### Matching a desired maximum atomic spin moment within a set of crystals of space group Amm2

Which of 10 crystals of space group Amm2 reaches a maximum atomic spin moment of 1.087 μB, within 0.100 μB? To answer this, I computed the maximum atomic spin moment of one candidate at a time with PBEsol in VASP. The structures used here had been relaxed with PBE in advance.

From earlier calculations, I compiled the density of states near the Fermi level of all candidates, as listed below.

| candidate | DOS within 0.2 eV of the Fermi level (states/eV per atom) |
|---|---|
| Fe3CoNiPt | 0.92 |
| MnFeCoNi | 0.95 |
| MnFeCoPd | 0.91 |
| FePdB2 | 0.41 |
| Co3PtSi2Ge2 | 0.65 |
| FeNiB2 | 0.42 |
| FeCoB2 | 0.65 |
| MnFeCoPt | 0.81 |
| Al3CoCuRu | 0.45 |
| MgFeSn2H6 | 0.28 |

I chose candidates using a trend seen in earlier results for crystals of space group Amm2: those with a higher density of states near the Fermi level mostly also have a larger maximum atomic spin moment.

1. My first calculation was for MnFeCoPd, giving 3.544 μB.
2. Since the result is above the target, the next candidate was FeNiB2, with a lower density of states near the Fermi level of 0.42 states/eV per atom. This gave 1.148 μB.

This matches the target of 1.087 μB within the tolerance, so the search ended here after two runs.